Which of the crystals of space group P6_3/mmc that contain cobalt has the mean nearest-neighbour distance I want?

The task: find among 9 crystals of space group P6_3/mmc that contain cobalt one whose mean nearest-neighbour distance is 2.3789 Å, within 0.0050 Å. I worked through the candidates one at a time with EAM in LAMMPS. The table gives the mean atomic mass of each candidate, which I knew beforehand:

```
candidate  mean atomic mass (u)
CoNi3                      58.8
Co3Mo                      68.2
TaCo2                      99.6
CoPd3                      94.5
CoCu3                      62.4
Co2Pd                      74.8
Co3W                       90.2
Al5Co2                     36.1
Co                         58.9
```

To pick the next candidate, I leaned on a pattern seen in earlier results for crystals of space group P6_3/mmc that contain cobalt: where the mean atomic mass is higher, the mean nearest-neighbour distance is mostly larger as well. First up is Co2Pd, with a mean nearest-neighbour distance of 2.4449 Å. The result is above the target, so I picked CoNi3, whose mean atomic mass is lower at 58.8 u. It gives 2.4877 Å. That step with CoNi3 took me further from the target, which shows that the mean atomic mass is not everything. The search goes on. Since the value is too high, I chose Al5Co2, with a mean atomic mass of 36.1 u, which is lower. The result is 2.3808 Å. That value is what I was looking for, so the search ends with this crystal.